Using SevenNet 0.13.0 with SevenNet-l3i5+D3(BJ), we go through 17 crystals of four elements, one at a time, to find a volume per atom of 10.321 Å³ within 0.800 Å³.

Here are the candidates together with their known mean atomic mass.

```
candidate    structure  mean atomic mass (u)
ZnCdC2O6           R-3                    30
GaIn3Te2Se2       P3m1                   103
TaNbV2O10         Amm2                    38
BaMgTi2O6          R3m                    35
ScAlSi2O7           C2                    22
MgCd3Te2Se2       P3m1                    97
GaInCdO4           R3m                    52
KLaTi2O6          Amm2                    37
SiGeSn2O8        I-4m2                    39
BiSb3Te2Se4         Pm                   115
WMoSe2S2         P-6m2                    84
Y2BiSbO7          Imma                    56
AlBPN              R3m                    21
MgSn2PbO4         I4mm                    67
Al4TeSe2S         P3m1                    53
LaMgScO4          I4mm                    39
Al2Ga5InSe8       P3m1                    72
```

Among crystals of four elements, a higher mean atomic mass has mostly gone with a larger volume per atom in earlier results, which helps us decide what to try.

The search begins with KLaTi2O6, which gives 11.981 Å³.

Since the result is above the target, we pick a crystal with a lower mean atomic mass, namely ZnCdC2O6 (30 u). It gives 10.636 Å³.

ZnCdC2O6 gives 10.636 Å³, which meets the target of 10.321 Å³. We needed two runs to get there.